This search goes through 13 crystals that contain titanium, one at a time, until one shows a maximum zone-centre phonon frequency without LO shift of 447 cm⁻¹ within 10 cm⁻¹. Method: PET-OMat-S in UPET 0.3.1. The mean atomic mass is already known for every candidate and is listed below.

| candidate | mean atomic mass (u) |
|---|---|
| ZrTiIrMo (F-43m) | 107 |
| TiAl8Ni3 (C222) | 37 |
| ZrTi2WSi4 (Pm) | 60 |
| Ti2AuPt (P4/mmm) | 122 |
| TiTa3Co8 (P-4m2) | 89 |
| TiTaAl4 (F222) | 56 |
| Ti4Al4NiCu3 (Pm) | 46 |
| Ti6AlBSb (P-6) | 50 |
| TiTaSi2 (Cmmm) | 71 |
| Ti2TaCoSi4 (Pmmm) | 56 |
| HfTi3AlN3 (P-6m2) | 49 |
| Ti3TaC2 (P6_3/mmc) | 58 |
| HfTiVN3 (Imm2) | 53 |

Earlier results for crystals that contain titanium show that those with a higher mean atomic mass mostly have a lower maximum zone-centre phonon frequency without LO shift. This guides the choice.

Starting with Ti6AlBSb: 548 cm⁻¹. The value lies above the target. A higher mean atomic mass is called for, and TiTaSi2, at 71 u, gives 377 cm⁻¹. A linear estimate from the last two results points to a mean atomic mass near 62 u. The closest remaining candidate is ZrTi2WSi4, at 60 u, which gives 440 cm⁻¹. This is the crystal sought, and the search ends.